Searching crystals that contain gallium for a given mean nearest-neighbour distance

Which of these 9 crystals that contain gallium has a mean nearest-neighbour distance of 2.5729 Å, within 0.0300 Å? The mean nearest-neighbour distance is calculated with MACE-MPA-0 in MACE, one candidate at a time. The table below gives the known mean atomic mass for each candidate.

```
candidate           mean atomic mass (u)
GdGa (Cmcm)                        113.5
GaGe2Sb3Se8 (C222)                  86.6
GaIn3As4 (P-43m)                    89.2
YGa2BiO6 (R3)                       53.3
GaCoAgSb (Pmn2_1)                   89.6
GaCu6Pt (P4/mmm)                    80.8
AlGa2InSb4 (Pmm2)                   96.0
GaInP2 (Pmc2_1)                     61.6
GdGa3O6 (R3)                        46.2
```

Among crystals that contain gallium, a higher mean atomic mass has mostly gone with a larger mean nearest-neighbour distance in earlier results. That is a useful guide for picking the next candidate.

The search starts with GdGa3O6, which gives 1.9879 Å. That is too low, so the next candidate has a higher mean atomic mass: GaIn3As4, with 89.2 u. It gives 2.5846 Å. So this is the crystal in question, and the search stops after two runs.